The question is which of 9 crystals that contain vanadium has a maximum zone-centre phonon frequency without LO shift of 512.62 cm⁻¹, within 10.00 cm⁻¹. We calculate the maximum zone-centre phonon frequency without LO shift with PBE in Quantum ESPRESSO, one candidate at a time. The table below lists the mean nearest-neighbour distance of each candidate, taken from earlier calculations.

```
candidate     structure  mean nearest-neighbour distance (Å)
ScV2BrN2          P-6m2                                2.113
V2CN             P4/mmm                                2.068
V2Ni       antifluorite                                2.419
NbVO5            Pmn2_1                                1.770
TiVC2            P4/mmm                                2.111
VAl2             P6/mmm                                2.575
VC            rock salt                                2.078
VCoSi      half-Heusler                                2.346
BiVO4              Cmmm                                1.959
```

A useful guide comes from earlier results for crystals that contain vanadium: where the mean nearest-neighbour distance is larger, the maximum zone-centre phonon frequency without LO shift is mostly lower.

The first candidate is VC, and its maximum zone-centre phonon frequency without LO shift comes out as 543.70 cm⁻¹. That is too high, so the next candidate should have a larger mean nearest-neighbour distance. We chose TiVC2, whose mean nearest-neighbour distance is 2.111 Å, and it gives 675.84 cm⁻¹. This is a step away from the target. TiVC2 does not follow the rule of thumb, so the mean nearest-neighbour distance cannot be the whole story. Since the value is too high, we picked VCoSi, which has a larger mean nearest-neighbour distance of 2.346 Å. The result is 358.42 cm⁻¹. That is too low, so the next candidate should have a smaller mean nearest-neighbour distance. We chose ScV2BrN2, whose mean nearest-neighbour distance is 2.113 Å, and it gives 507.95 cm⁻¹. That matches the target of 512.62 cm⁻¹ within the tolerance, and the search ends after four runs.